Suppose a Grüneisen parameter of 2.4 is required, within 0.1. Which of 15 crystals of space group I-42m provides it? We calculate candidates one at a time, using VASP 6.6.1 with PBEsol.

Here are the candidates together with their formation energy, taken from earlier calculations.

| candidate | formation energy (eV/atom) |
|---|---|
| K2HgSnTe4 | -0.5476 |
| AlGa2InAs4 | -0.3049 |
| Rb3NbO8 | -1.4966 |
| In4SbP3 | -0.1451 |
| Hf4SiGe3S4 | -1.2005 |
| ZrHf3O8 | -3.6168 |
| In4SbAs3 | -0.1554 |
| Cu2HgSiSe4 | -0.2809 |
| AlGa2InP4 | -0.3854 |
| ZnCu2GeS4 | -0.4862 |
| Al3InP4 | -0.4798 |
| Cu2HgSiTe4 | -0.0860 |
| Cu2HgSiS4 | -0.4399 |
| ZnCu2GeSe4 | -0.3380 |
| Hf4Si3GeS4 | -1.2447 |

For crystals of space group I-42m, a higher formation energy mostly goes with a smaller Grüneisen parameter, as earlier results show. We use this to choose.

1. A first calculation on In4SbAs3 returns 0.6.
2. To bring the value up, the next candidate has a lower formation energy: ZrHf3O8 (-3.6168 eV/atom). It returns 2.4.

That result matches the target of 2.4, and the search stops after two runs.